Which biaxial strain in the (10-10) plane brings the mean nearest-neighbour distance of GaInSb2 (P3m1) to 2.6760 Å within 0.0020 Å? Runs with PET-MAD-S 1.6 in UPET 0.3.1 answer this. The search is limited to -3, -2, -1 and 0 %. Runs at other settings are not possible.

At 0 %, the first run gives 2.7056 Å.

So far the result is too high. We know that stretching a crystal usually moves its atoms apart. This points to -1 %, which gives 2.6908 Å.

A straight line through the last two points gives about -2.0 %. The nearest available setting is -2 %. It yields 2.6760 Å.

The result meets the tolerance. We stop here.

All runs described above are listed here in order.

| strain (%) | mean nearest-neighbour distance (Å) |
|---|---|
| 0 | 2.7056 |
| -1 | 2.6908 |
| -2 | 2.6760 |